Finding the biaxial strain in its plane at which TiSnS4 (single layer) reaches a set film height

Which biaxial strain in its plane brings the film height of TiSnS4 (single layer) to 2.818 Å, within 0.004 Å? Calculations with MACE-MPA-0, done in MACE, settle this. Runs are possible only at 0, +1, +2 and +3 %.

Run 1 is at 0 %. It gives 2.904 Å. Run 1 was at an end of the available range. The value was too high. The search continues on the one remaining side. Setting +1 % gives 2.874 Å. A linear estimate from the last two runs gives about +2.9 %. The run is made at +3 %, the nearest setting. Result: 2.815 Å. The target 2.818 Å is met within the tolerance. The search ends here.